The density of LaPd3B (Pm-3m) as a function of pressure

The question here: at what pressure does the density of LaPd3B (Pm-3m) reach 10.0 g/cm³, within 0.1 g/cm³? We answer it with r2SCAN calculations in VASP 6.6.1. Keep in mind that the runs are limited to 0, 4, 8 and 16 GPa.

The first run, at 0 GPa, gives 9.2 g/cm³. So far the result is too low. We know that pressure raises the density. That points us to 4 GPa, and this run gives 9.4 g/cm³. From a linear estimate, the target should lie near 16.0 GPa. The closest setting available is 16 GPa, giving 10.1 g/cm³. This lands close enough to 10.0 g/cm³, and we stop.